# Ba2ZrSnO6 (Fm-3m) and the strain along [111] under uniaxial stress needed for a target minimum direct gap

We look for the strain along [111] under uniaxial stress that brings the minimum direct gap of Ba2ZrSnO6 (Fm-3m) to 3.71 eV, within 0.01 eV, using PBE calculations in Quantum ESPRESSO. Each candidate setting must come from this list: -1.5, -0.75, 0, +0.75 and +1.5 %.

We start at -0.75 % and obtain 3.84 eV.

We are above the target but cannot yet tell which way to move, so the next run uses +0.75 % and returns 3.76 eV.

Fitting a straight line to the last two runs, we expect the target at about +1.69 %. The run at +1.5 %, the nearest setting, returns 3.71 eV.

That meets the target of 3.71 eV within the tolerance, so no further runs are needed.

The following table collects each calculation from the text, in the sequence in which it ran.

| strain (%) | minimum direct gap (eV) |
|---|---|
| -0.75 | 3.84 |
| 0.75 | 3.76 |
| 1.5 | 3.71 |